### A wanted density of states near the Fermi level for TiN (rock salt), reached by changing the share of N replaced by C

The density of states near the Fermi level of TiN (rock salt) should reach 0.16 states/eV per atom within 0.01 states/eV per atom. The share of N replaced by C is varied to find the point. Method: PBEsol, program: VASP. Calculations can be done for 0, 33.3, 66.7 and 100 % and for no other settings.

The first run is at 33.3 %. It gives 0.34 states/eV per atom.
This is too high. One run does not show which way to go, so a second run is made at 66.7 %. It gives 0.25 states/eV per atom.
The last step went the right way but not far enough. The next run is at 100 %. It gives 0.16 states/eV per atom.
This is within the tolerance. The search ends here.